**Searching crystals of three elements for a target Young's modulus**

Search over 13 crystals of three elements. Target Young's modulus: 101.71 GPa within 8.00 GPa. Each candidate is a separate MACE-MPA-0 calculation in MACE. For each candidate, the volume per atom is already known from earlier calculations. The values are:

```
candidate  structure  volume per atom (Å³)
SrCaCl4         R-3m                  27.4
LiInSe2     I4_1/amd                  22.5
LuGaGe         P-6m2                  19.6
CoIr2Ru         C2/m                  13.6
Co4NiCu3          P2                  11.3
GeSn4C3        P-43m                  19.2
Ir8Si7Ge          Cm                  14.6
NbGaO4          Cmmm                  11.4
GaInP2        P4/mmm                  19.1
PdPtS2          Pmm2                  19.2
Si3Ge3Sn2         Pm                  25.0
Fe8CN          Fm-3m                  10.7
AlCoMo2        F-43m                  13.9
```

Among crystals of three elements, a larger volume per atom mostly goes with a lower Young's modulus. This is known from earlier results. The search uses it to pick candidates.

Candidate 1 is Si3Ge3Sn2. The calculated Young's modulus is 80.42 GPa. The result is below the target. LiInSe2 has a smaller volume per atom (22.5 Å³) and is tried next. It gives 51.82 GPa. LiInSe2 went the wrong way. So the volume per atom alone does not decide the result. The search continues. As the result falls short of the target, the next candidate has a smaller volume per atom. LuGaGe (19.6 Å³) yields 84.44 GPa. Drawing a straight line through the last two results gives a volume per atom of about 18.1 Å³. GaInP2, at 19.1 Å³, is the nearest candidate left. Its result is 108.50 GPa. This is the crystal that was looked for. The search ends here.